ZnCdSi2S6 (R3): band gap against shear strain between [11-20] and [1-100]

The workflow varies the shear strain between [11-20] and [1-100] for ZnCdSi2S6 (R3). It stops when the calculated band gap is within 0.01 eV of 2.37 eV. All runs use HSE06@PBE in GPAW. The crystal structures were relaxed beforehand with PBEsol. Runs are possible only at the following settings: 0, +1.12, +2.25 and +3.38 %.

Run one uses 0 %. It yields 2.39 eV. With +2.25 %, the second run gives 2.35 eV. It is chosen because the first run, made at the end of the range, gave a value that is too high. Only one side of the range was left to search.

A linear estimate from the last two runs puts the target near +1.1 %. The closest setting that can be used is +1.12 %. It gives 2.37 eV. This value lies within the tolerance. The search is complete after three runs.